Target: an ionisation energy of 6.987 eV, within 0.080 eV, among 9 films with (100) faces. Candidates are computed one by one using PBE+D4 in VASP 6.6.1. The geometries come from an earlier PBE relaxation.

The band gap of each candidate is known from earlier calculations and listed below.

| candidate | crystal structure | film | band gap (eV) |
|---|---|---|---|
| KAlClF3(100) | – | 7 Å, Cl at the surface | 5.128 |
| Zn2CdSeS2(100) | Imm2 | 8.0 Å | 1.851 |
| MgSiO3(100) | C2/m | 18.8 Å | 4.383 |
| Ga2O3(100) | C2/m | 18.2 Å | 1.978 |
| Al2O3(100) | C2/m | 5.8 Å | 4.226 |
| InHO2(100) | Pmn2_1 | 10.0 Å | 1.511 |
| KAlF4(100) | – | 7 Å, F at the surface | 6.371 |
| CaMgH4(100) | P2_1/m | 5.8 Å | 2.803 |
| In2Se3(100) | Imm2 | 4.2 Å | 1.761 |

Earlier results show that, for films with (100) faces, the ionisation energy is mostly higher when the band gap is larger. This guides which candidate comes next.

We start with CaMgH4(100), which gives 5.694 eV. Too low. Next is KAlClF3(100), with the larger band gap of 5.128 eV, giving 7.786 eV. A straight line through the last two results puts the target at a band gap of about 4.240 eV. Closest among those left is Al2O3(100) (4.226 eV), which gives 6.975 eV. This lies close enough to the target of 6.987 eV, which makes this crystal the answer.